**Setting the mean nearest-neighbour distance of LaPt2SiGe (Pmm2) by varying the biaxial strain in the (100) plane**

We ask at which biaxial strain in the (100) plane the mean nearest-neighbour distance of LaPt2SiGe (Pmm2) reaches 2.6595 Å, within 0.0009 Å. We answer this with PBE calculations in SIESTA. Calculations are available only at 0, +1.5, +3 and +4.5 %.

The initial setting is +1.5 %. It yields 2.6681 Å. The current result is too high. It is known that stretching a crystal usually moves its atoms apart. This points to 0 %, which yields 2.6589 Å. This is within the tolerance, so no further run is needed. By interpolation, the setting for exactly 2.6595 Å is about +0.10 %.